We are looking for a crystal among 14 crystals that contain sodium with an electronic permittivity of 2.831, give or take 0.200. Each candidate is calculated in turn with PBE in the unnamed plane-wave code.

From previous calculations, we already know the band gap of every candidate. They are listed below.

| candidate | structure | band gap (eV) |
|---|---|---|
| K4Na2Al2AsP3 | Cm | 1.4 |
| Na2MgC2O6 | R-3 | 4.5 |
| Na3PSe2S2 | Fmm2 | 1.6 |
| Na4GeCS6 | Cm | 1.3 |
| NaLiSe | half-Heusler | 2.5 |
| Na2Se | antifluorite | 2.0 |
| Na2CO3 | C2/m | 3.8 |
| NaLi2Bi3S6 | C2/m | 1.4 |
| K2NaAlAsP | Ima2 | 1.2 |
| Na3SbS4 | I-43m | 1.9 |
| Na4LiBr5 | I4/mmm | 4.1 |
| K4Na2Al2As3P | Cm | 1.1 |
| NaF | rock salt | 6.1 |
| NaLi3F4 | Pm-3m | 7.6 |

To choose among the candidates, we lean on earlier results for crystals that contain sodium. In those, a larger band gap mostly came with a lower electronic permittivity. First up is K4Na2Al2As3P, with an electronic permittivity of 6.517. Too high, so the next candidate should have a larger band gap. We take Na2MgC2O6 (4.5 eV) and get 2.486. A linear estimate from the last two results points to a band gap of roughly 4.2 eV. The closest remaining candidate is Na4LiBr5, at 4.1 eV, which gives 2.916. This is close enough to the target of 2.831, so the search ends with this crystal after three runs.